In this example we had 10 crystals of space group Imm2 and wanted to find one with a net spin moment per atom of 0.21 μB, within 0.03 μB. We calculated the net spin moment per atom with PBEsol in GPAW, one candidate at a time. The following table shows the mean nearest-neighbour distance for each candidate, taken from earlier calculations.

```
candidate	mean nearest-neighbour distance (Å)
CrHg2Ge2	2.645
MnZnCdSe3	2.500
MnCd2S3	2.424
ZrHf2TiVN5	2.153
CrCd2Ge2	2.609
CuRhF8	1.827
SrZrFe2O6	1.988
HfTaCrN3	2.120
ZnFe2Co3O8	1.912
AlCo2Cu2	2.466
```

We used a trend seen in earlier results for crystals of space group Imm2: those with a larger mean nearest-neighbour distance mostly had a larger net spin moment per atom. This guided which candidate we picked.

1. As the first candidate we took MnCd2S3. The result was 0.83 μB.
2. The result was above the target. We therefore picked CuRhF8, with a smaller mean nearest-neighbour distance of 1.827 Å, and got 0.20 μB.

That was close enough, and we had found the crystal we were after.